Question: which of 10 crystals of space group Pm-3m has a minimum direct gap of 1.61 eV, within 0.07 eV? The minimum direct gap is calculated with PBE in Elk 10.4.9, one candidate at a time. Relaxation of the structures was done first, with PBEsol. The mean atomic mass of each candidate is already known:

```
candidate,mean atomic mass (u)
Al3InN4,31
ScAl3N4,23
Ca3PCl3,37
Ca3PF3,30
Mg3TeC,43
Sr3PCl3,57
Mg3ZnO4,25
YAl3N4,28
Ca3PH3,22
Sr3SbCl3,70
```

The choice uses a trend from earlier results for crystals of space group Pm-3m: where the mean atomic mass is higher, the minimum direct gap is mostly smaller.

1. For ScAl3N4, the first candidate, the minimum direct gap is 2.07 eV.
2. The value exceeds the target, so the choice moves to a higher mean atomic mass. Al3InN4 (31 u) gives 3.29 eV.
3. Against the rule of thumb, the result for Al3InN4 lies further from the target. Mean atomic mass alone does not decide the outcome, and the search goes on. To lower the result, the next crystal has a higher mean atomic mass: Sr3PCl3, 57 u, giving 1.57 eV.

With this result the target 1.61 eV is met, and this crystal is the answer.